Choice of the pressure for a wanted band gap in Ba2HfTiO6 (P4mm)

For Ba2HfTiO6 (P4mm), a band gap of 2.43 eV is wanted, within 0.01 eV. The pressure that gives it is found from LDA calculations in PySCF 2.15.1. For the structures, an earlier relaxation with r2SCAN was used. Available settings: 0, 5, 10 and 20 GPa. No other settings can be run.

The starting point is 0 GPa. There, 2.34 eV is found.

Too low a value was returned by the first run. That run had been made at an extreme setting. For this reason the remaining candidates all lie on one side, and 10 GPa is taken next. The result is 2.43 eV. The result is close enough to 2.43 eV, and the search is complete.